# Finding a crystal with a target effective hole mass among crystals that contain selenium

We screen 12 crystals that contain selenium for an effective hole mass of 1.241 mₑ, allowing 0.030 mₑ, with sequential LDA calculations in SIESTA. All calculations use structures that we first relax with r2SCAN+D3(BJ). For each candidate, the minimum direct gap is known from earlier calculations, as the following table shows.

```
candidate,structure,minimum direct gap (eV)
CdSe4S,Pmn2_1,0.561
BiSbSe3,C2/m,0.339
Mo4Se7S,Pm,1.209
HfSn4Se10,P-3m1,0.893
Zr2Hf3SeS9,Cm,0.808
Ga2InSe3,Cm,0.481
W4Se5S3,P3m1,1.078
AgBiP2Se6,R-3,1.320
Sb4Se3S3,Pm,0.922
Mo2TeSe3,Imm2,0.891
NaSbP2Se6,C2,1.299
ZrPtSe2S2,Pm,0.603
```

For crystals that contain selenium, a larger minimum direct gap mostly goes with a larger effective hole mass in earlier results. We use this trend to choose the next candidate.

We start with ZrPtSe2S2 and obtain an effective hole mass of 0.698 mₑ. Since the result is too low, the next candidate has a larger minimum direct gap. Mo4Se7S (1.209 eV) gives 0.917 mₑ. This is too low, so we turn to a crystal with a larger minimum direct gap: AgBiP2Se6, with a minimum direct gap of 1.320 eV, gives 1.238 mₑ. This crystal is therefore the one we look for, and the search ends.